Na3AlSeC (Ima2): biaxial strain in the (001) plane needed for a given effective hole mass

At which biaxial strain in the (001) plane does the effective hole mass of Na3AlSeC (Ima2) reach 1.73 mₑ, within 0.01 mₑ? PBEsol calculations in VASP answer this. The answer is limited to the computed settings, which are -2, -1, 0 and +2 %.

At 0 %, the starting point, the result is 1.64 mₑ.
Below target, direction unknown: a run at +2 % gives 1.73 mₑ.
The result meets the target of 1.73 mₑ within the tolerance. The search is complete.